Finding the biaxial strain in the (10-10) plane that gives NbN (WC type) a target maximum zone-centre phonon frequency without LO shift

At which biaxial strain in the (10-10) plane does the maximum zone-centre phonon frequency without LO shift of NbN (WC type) reach 561.0 cm⁻¹, within 5.0 cm⁻¹? Calculations with PBE in VASP answer this. Calculations can only be carried out at the following settings: -3.6, -2.4, -1.2 and 0 %.

The search begins with a run at 0 %, which gives 520.7 cm⁻¹. Next comes -2.4 %, which gives 574.7 cm⁻¹. It is chosen because the first run, made at the extreme setting, gave a value that was too low, so only settings on the opposite side are left to try. The results at -2.4 % and 0 % enclose the target. A run at -1.2 %, in between, gives 548.4 cm⁻¹. Since -2.4 % and -1.2 % are neighbouring settings whose results enclose the target of 561.0 cm⁻¹, and neither result falls within the tolerance, no available setting meets the target. We report -1.2 %, which comes closest with 548.4 cm⁻¹. A straight line between the two results puts the target at about -1.8 %.